At what biaxial strain in the (001) plane does the band gap of Mn2ZnO4 (Imma) come to 0.279 eV, within 0.004 eV? Calculations with MS2 in GPAW 26.7.0 answer this. The atomic positions and cell shapes were relaxed in advance, using PBE. The available settings are limited to -1, -0.5, 0, +0.5 and +1 %.

Starting at 0 %, the result is 0.240 eV. That is too low, and a single run doesn't tell us which way to go, so a second run is made at -0.5 %. It gives 0.220 eV. A straight line through the last two runs reaches the target at about +0.98 %. The nearest setting available is +1 %, which gives 0.282 eV. This is close enough to the target, and no further runs are needed.

The table below lists all the runs described above, in the order in which they were made.

| strain (%) | band gap (eV) |
|---|---|
| 0 | 0.240 |
| -0.5 | 0.220 |
| 1 | 0.282 |